# A search among crystals of space group P-4m2 for a given band gap

The aim of this search is to find which of 12 crystals of space group P-4m2 has a band gap of 0.82 eV, within 0.10 eV. The band gap is calculated for one candidate at a time with MS2 in VASP 6.6.1. All calculations start from structures that had previously been relaxed with PBEsol.

The table below gives the known mean atomic mass for every candidate.

| candidate | mean atomic mass (u) |
|---|---|
| HfNbO4 | 55.9 |
| In2PN | 68.7 |
| HfSi3C4 | 38.8 |
| CsBaInP2 | 89.4 |
| HfTaC2 | 95.9 |
| ZrTi3O8 | 30.2 |
| NbAlO4 | 30.6 |
| ScGaN2 | 35.7 |
| Cd2SeS | 84.0 |
| Co3Ni3Ru2 | 69.4 |
| LaTaO4 | 64.0 |
| Al2CuPt2Ir | 116.6 |

For crystals of space group P-4m2, a higher mean atomic mass has mostly been accompanied by a smaller band gap in earlier results. This relation is used to direct the search.

The first candidate is In2PN, whose band gap comes out as 0.00 eV. The result lies below the target. Accordingly, HfSi3C4 was selected, whose mean atomic mass of 38.8 u is lower. Its calculation yielded 0.87 eV. This crystal meets the requirement, and the search is accordingly closed.